Searching crystals of four elements for a given band gap

Which of 9 crystals of four elements has a band gap of 0.767 eV, within 0.100 eV? The band gap is calculated for one candidate at a time, with PBE+D3(BJ) in CP2K 2026.2. The crystal structures had been relaxed with PBEsol before these calculations.

Already available for all candidates is the mean atomic mass, shown in the table.

```
candidate            mean atomic mass (u)
Al6GaInAs8 (P1)                        59
Mg6SnTe3S4 (Immm)                      55
SiGeSn2O8 (P2/m)                       39
Al4GaAs2P3 (P1)                        42
AlGa2SbAs2 (Pmn2_1)                    73
Al2GaInO6 (Cm)                         33
Si6GeSnO16 (C2)                        26
Mg2ZnCdO4 (C2)                         36
ZnCdHgTe3 (P3m1)                      127
```

Among crystals of four elements, a higher mean atomic mass mostly goes with a smaller band gap, according to earlier results. The search uses this to choose the next candidate.

Calculating Si6GeSnO16 first gives a band gap of 4.013 eV. To bring the value down, the search moves to a higher mean atomic mass. With 127 u, ZnCdHgTe3 is chosen, and it gives 0.334 eV. The result lies below the target. The next candidate therefore has a lower mean atomic mass: AlGa2SbAs2, at 73 u, which gives 0.554 eV. Since the value is too low, we turn to Al6GaInAs8, with a lower mean atomic mass of 59 u. The result is 1.261 eV. No match was found. The expected mean atomic mass lies between 59 u and 73 u, based on the results collected and on the rule that steered the search. None of the candidates not yet tried falls inside this interval. The one that came closest was AlGa2SbAs2, with 0.554 eV.